We look for a crystal with a c-axis lattice thermal conductivity at 300 K of 176.38 W/(m K) within 5.00 W/(m K) among 12 crystals of space group R3m. Each candidate gets its own PET-OMat-S+D3(BJ) calculation in UPET.

The mean atomic mass is known beforehand for every candidate, as the table shows.

```
candidate	mean atomic mass (u)
Ga4In3Sb7	105.41
Ga4In3P7	60.01
GaAlN2	31.18
Zn3HgSeS3	71.49
CdS	72.23
MgZn2S3	41.87
In7Sb3As4	104.91
Ga7Sb3As4	82.36
AlN	20.49
ScGaIn2N4	50.04
MgZn3SeS3	49.45
Ga4In3As7	81.99
```

To choose candidates, we use a trend from earlier results: among crystals of space group R3m, a higher mean atomic mass mostly comes with a lower c-axis lattice thermal conductivity at 300 K.

First we compute GaAlN2 and find a c-axis lattice thermal conductivity at 300 K of 120.42 W/(m K).

The value lies below the target, so the next candidate has a lower mean atomic mass: AlN at 20.49 u, giving 176.83 W/(m K).

This meets the target 176.38 W/(m K), so this crystal is the one we look for. The search ends after two runs.